Calculations with r2SCAN in VASP determine the pressure at which the density of ZrAl3 (I4/mmm) comes to 4.37 g/cm³, within 0.01 g/cm³. The accessible settings are limited to 0, 2, 4, 6 and 8 GPa.

The search begins at 0 GPa, giving 4.16 g/cm³.
The value so far is too low. Since pressure raises the density, the next setting is 2 GPa, which gives 4.23 g/cm³.
By a straight line through the last two results, the target lies at about 6.0 GPa. Run at the nearest setting, 6 GPa: 4.37 g/cm³.
The target 4.37 g/cm³ is met within the tolerance, which ends the search after three runs.